We want the biaxial strain in the (001) plane that brings the density of Ni2PdPtSi4 (Pm) to 8.23 g/cm³, give or take 0.02 g/cm³. Calculations with PET-MAD-S 1.6, run in UPET, are used to find it. Worth bearing in mind that runs are limited to -1.2, 0, +1.2 and +2.4 %.

Starting at -1.2 %, the result is 8.33 g/cm³.

+1.2 % was chosen next because stretching a crystal usually lowers its density and the last value was too high. It comes out at 8.13 g/cm³.

A straight line through the last two runs reaches the target at about 0.0 %. The nearest setting available is 0 %, which gives 8.24 g/cm³.

That is within the tolerance of the target, so the search stops here after three runs.